This experiment searches 10 crystals that contain strontium for an elastic constant C11 of 125 GPa, with a tolerance of 4 GPa. The elastic constant C11 of each candidate is obtained separately with CHGNet 0.3.0 in the chgnet package.

Earlier calculations give the following values of volume per atom for the candidates.

| candidate | volume per atom (Å³) |
|---|---|
| Sr2HfMnO6 (P4/mmm) | 13.0 |
| Sr2MnGeO6 (P-3m1) | 13.1 |
| Sr3BiN (Pm-3m) | 29.0 |
| Sr3FeTeO7 (I4mm) | 14.6 |
| SrCoCO2 (P4/mmm) | 11.4 |
| SrCaAl2O6 (P4/mmm) | 10.9 |
| SrFeCO2 (P4/mmm) | 12.1 |
| Sr2ScVO6 (I4/m) | 12.6 |
| Sr3CoIrO6 (R-3c) | 13.9 |
| Sr2MnSnO6 (P4/mmm) | 12.9 |

Earlier work on crystals that contain strontium shows that a larger volume per atom is mostly found together with a lower elastic constant C11, and this is used to direct the search.

The first candidate is Sr2ScVO6, and its elastic constant C11 comes out at 226 GPa. Too high. Moving to a larger volume per atom, the search takes Sr3FeTeO7, whose volume per atom is 14.6 Å³, and obtains 194 GPa. Above target. Next: Sr3BiN, larger volume per atom (29.0 Å³). Result: 45 GPa. No crystal was found to meet the target of 125 GPa. According to the rule governing the search and the values obtained so far, the required volume per atom lies between 14.6 Å³ and 29.0 Å³, and none of the untried candidates lies within that span. Closest recorded value: 194 GPa, for Sr3FeTeO7.